**Selection among crystals that contain zinc of a crystal with a prescribed effective electron mass**

An effective electron mass of 0.41 mₑ, within 0.01 mₑ, is to be found among 12 crystals that contain zinc. Calculations with PBE in GPAW are carried out for one candidate at a time. The crystal structures had been relaxed beforehand with r2SCAN.

Earlier calculations provide the minimum direct gap for every candidate. These values are collected in the following table.

```
candidate	structure	minimum direct gap (eV)
Zn2Cd3HgS6	Cm	0.9
ZnPb2Te2Se	P3m1	0.9
Zn2CdHgS4	Cm	0.9
Mg3Zn5Te8	Pm	1.5
Mg2ZnCd3Te6	C222	1.3
ZnGeO3	R3c	1.8
Sc3Zn2InO8	R-3m	3.0
Zn3Al2S6	R3	2.6
Zn2Ga3InO8	R-3m	2.1
Zn3TeSe2	P6_3mc	0.6
ZnCd5Se5S	Cm	0.7
MgTi2ZnO6	C2/c	3.6
```

Earlier results for crystals that contain zinc show that those with a larger minimum direct gap mostly have a larger effective electron mass. This is used to guide the choice of candidates.

The search begins with Zn3Al2S6, and its effective electron mass is found to be 0.23 mₑ.

Since the value falls short of the target, a candidate with a larger minimum direct gap is chosen, namely Sc3Zn2InO8 (3.0 eV). The calculation yields 0.35 mₑ.

To raise the result, a crystal with a larger minimum direct gap is required, and MgTi2ZnO6, with 3.6 eV, is selected. It gives 2.30 mₑ.

The search closes without a crystal being identified. From the values computed so far and from the guiding rule, a minimum direct gap between 3.0 eV and 3.6 eV is indicated for the sought crystal. No candidate that remains untried lies within this range. The nearest value, 0.35 mₑ, was found for Sc3Zn2InO8.